## Locating, among crystals of four elements, a crystal of given mean nearest-neighbour distance

Among 14 crystals of four elements, I looked for one with a mean nearest-neighbour distance of 2.20 Å within 0.04 Å, calculating the mean nearest-neighbour distance with PBEsol in VASP for one candidate at a time.

For all candidates the mean atomic mass is available beforehand. I list it in the following table.

```
candidate	structure	mean atomic mass (u)
LaHfCoAu	Amm2	143.3
ZrTa5NiGe2	Amm2	133.3
KLi2CuO2	I4mm	24.8
BaSrHgBi2	P3m1	168.7
Mg2ZnCdS4	P3m1	44.3
Zn2HgTe2S	P3m1	103.1
TaNb2VO10	P4mm	41.3
Sn4TeSeS2	P2/m	93.2
Mg2ZnCuO4	P4/mmm	30.2
HfTaPb2O6	Fm-3m	87.0
Mg3Zn3W2N8	Pm	46.8
AlGaHg2O4	P-3m1	70.2
Hf2Si3Ge3C2	R3m	68.3
Mg2Zn3Cd3O8	P3m1	44.4
```

Within crystals of four elements, earlier calculations show that the mean nearest-neighbour distance mostly rises together with the mean atomic mass, such that a higher mean atomic mass means a larger mean nearest-neighbour distance. The search followed this trend. I began with LaHfCoAu and found a mean nearest-neighbour distance of 2.56 Å. This is too high, so I turned to a crystal with a lower mean atomic mass: Zn2HgTe2S, whose mean atomic mass is 103.1 u. It gave 2.56 Å. The result lies above the target, which calls for a lower mean atomic mass. I took Hf2Si3Ge3C2, at 68.3 u, and its calculation gave 2.16 Å. This matches the target of 2.20 Å within the tolerance, so the search ended here after three runs.